### Tuning the mean nearest-neighbour distance of Sn2TeSe (R-3m) by shear strain between [1-100] and [0001]

The aim here is to find the shear strain between [1-100] and [0001] at which the mean nearest-neighbour distance of Sn2TeSe (R-3m) reaches 3.0140 Å, within 0.0050 Å. The calculations use PBE in VASP 6.6.1. The settings available for the runs were 0, +2.25, +4.5 and +6.75 %, and no others.

We start at 0 %, which gives 3.0830 Å. Our first run used the outermost setting there is, and the value it gave is too high. That leaves just one side to explore, so we move on to +2.25 %, which yields 3.0481 Å. Going by a straight line through the last two runs, the target lies at about +4.4 %. So the next run is at +4.5 %, the nearest possible setting, which gives 3.0136 Å. With this result inside the tolerance, we can stop the search.